Among 9 crystals of space group P2_1/c that contain germanium, a crystal with a lattice parameter a of 7.0807 Å, within 0.0600 Å, was sought. Candidates were calculated one after another using SevenNet-0 in SevenNet. Each candidate is listed below with its mean atomic mass, which was known before the search.

| candidate | mean atomic mass (u) |
|---|---|
| Rh2SiGe | 77 |
| NiPdGe2 | 78 |
| MgGeN2 | 31 |
| TiGeO4 | 31 |
| Na2CuGe2O6 | 32 |
| CdGeN2 | 53 |
| GeSnN2 | 55 |
| SiGeO4 | 27 |
| ZnGeN2 | 42 |

Candidates were picked using a trend seen in earlier results for crystals of space group P2_1/c that contain germanium, where those with a higher mean atomic mass mostly showed a larger lattice parameter a. The first candidate was Rh2SiGe, with a lattice parameter a of 6.4200 Å. To bring the value up toward the target, NiPdGe2 was taken next for its higher mean atomic mass of 78 u. The result was 7.0400 Å. This crystal was accepted as the one sought, which ended the search.